## Which of the crystals that contain antimony reaches the wanted density

This search goes through 9 crystals that contain antimony until one reaches a density of 6.627 g/cm³ within 0.100 g/cm³. Calculations use r2SCAN in GPAW 26.7.0, one candidate at a time.

The candidates and their known mean atomic masses are listed here.

| candidate | structure | mean atomic mass (u) |
|---|---|---|
| Ga2In2Sb3As | Pm | 101.2 |
| GaSb | P6/mmm | 95.7 |
| NiSb | NiAs type | 90.2 |
| TiSb | P6_3/mmc | 84.8 |
| Al3GaSb2As2 | Pm | 68.0 |
| RuSb4 | P2_1/c | 117.6 |
| In2AuSn2Sb | R3m | 131.0 |
| In6Sb5As | P3m1 | 114.4 |
| Li3SbS4 | I-43m | 33.9 |

For crystals that contain antimony, earlier results link a higher mean atomic mass to a higher density in most cases. This trend guides which candidate is tried next. The first candidate is Al3GaSb2As2, with a density of 4.353 g/cm³. That is too low, so a crystal with a higher mean atomic mass comes next: GaSb, with a mean atomic mass of 95.7 u. It gives 6.642 g/cm³. It is the crystal that was looked for, found after two runs.